We want to find the strain along [001] under uniaxial stress at which the volume per atom of In4AsN3 (P-43m) reaches 19.40 Å³, within 0.01 Å³. To answer this, we run GFN1-xTB calculations in tblite. We are restricted here to a fixed set of settings, namely -1.5, -0.75, 0, +0.75 and +1.5 %.

At 0 %, the first calculation yields 19.43 Å³. The result is too high. Physics helps with the next choice here: stretching a crystal usually gives it more volume. Following this, we move to -1.5 %, which gives 19.36 Å³. A linear estimate from the last two runs points to about -0.64 %. The nearest setting we can use is -0.75 %, and it gives 19.39 Å³. This value is close enough to the target, so the search is finished.